At which biaxial strain in its plane does TlI (single layer) reach a mean nearest-neighbour distance of 3.3052 Å, within 0.0030 Å? PBE calculations in GPAW 26.7.0 answer this. The calculations can be run at 0, +0.5, +1 and +2 % and at no other setting.

The first run, at 0 %, gives 3.3289 Å. With the extreme setting the value is too high, which leaves settings on one side only. +0.5 % comes next and gives 3.3216 Å. A straight line through the last two runs reaches the target near +1.62 %. The nearest available setting, +2 %, gives 3.2997 Å. Since the target falls between +0.5 % and +2 %, the run at +1 % follows and gives 3.3142 Å. Neither +1 % nor +2 %, adjacent settings whose results straddle 3.3052 Å, is within the tolerance. The nearer result is that of +2 %, 3.2997 Å, and interpolating between the two gives roughly +1.62 %.